Goal: find, among 13 crystals of space group P3m1, a crystal whose minimum direct gap is 1.03 eV give or take 0.20 eV. Method: TPSS, code: VASP, one crystal per run. The crystal structures were relaxed beforehand with r2SCAN, not with the method used for these values. We have the mean atomic mass for all candidates in hand. Here it is.

\begin{tabular}{lr}
\hline
candidate & mean atomic mass (u) \\
\hline
ZrHfSnO6 & 54 \\
Mg3ZnS4 & 33 \\
Y3ScO6 & 41 \\
Mg4SiGeO8 & 23 \\
Mg4TiSiO8 & 22 \\
ScGa5N6 & 40 \\
GeSn2Te2Se & 107 \\
ScIn5N6 & 59 \\
Cd2TeSe & 108 \\
Zn3SeS2 & 57 \\
ZnCd5Se3S3 & 80 \\
TiSi2C3 & 23 \\
Cd3Te2Se & 112 \\
\hline
\end{tabular}

To pick candidates we lean on earlier results for crystals of space group P3m1: those with a higher mean atomic mass mostly have a smaller minimum direct gap.

1. First up is GeSn2Te2Se, with a result of 0.44 eV.
2. Too low. The next candidate is ZnCd5Se3S3, with a lower mean atomic mass of 80 u, and it gives 0.90 eV.

This is close enough to the target of 1.03 eV, and the search ends with this crystal after two runs.